# Which pressure gives CaRuPbBiO6 (F-43m) the required lattice parameter a

We search for the pressure that brings the lattice parameter a of CaRuPbBiO6 (F-43m) to 8.144 Å within 0.010 Å, using PBEsol in VASP. The available runs cover 0, 5, 10 and 15 GPa and no settings in between.

At 0 GPa, the first run yields 8.324 Å. The current result is too high, and pressure usually shortens the lattice parameters. The search therefore tries 5 GPa next and obtains 8.221 Å. A linear estimate from the last two results points to roughly 8.7 GPa, so the next run goes to 10 GPa, the closest available setting, and returns 8.143 Å. This is close enough to 8.144 Å to meet the tolerance, so no further runs follow.